We want to find the biaxial strain in the (001) plane at which Al2NiRu (P4/mmm) has a volume per atom of 12.67 Å³, allowing 0.05 Å³ either way. Each run is a calculation with PET-OMat-S in UPET 0.3.1. Runs are available at -3, -1.5, 0, +1.5 and +3 % and at no other settings.

To begin, we try 0 %. The result is 12.86 Å³.
The result is too high, and stretching a crystal usually gives it more volume. Following that, we choose −1.5 % for the next run and obtain 12.64 Å³.
This is close enough: −1.5 % gives 12.64 Å³, so the target of 12.67 Å³ is met after two runs.
For the exact value of 12.67 Å³, interpolation between the runs suggests about −1.30 %.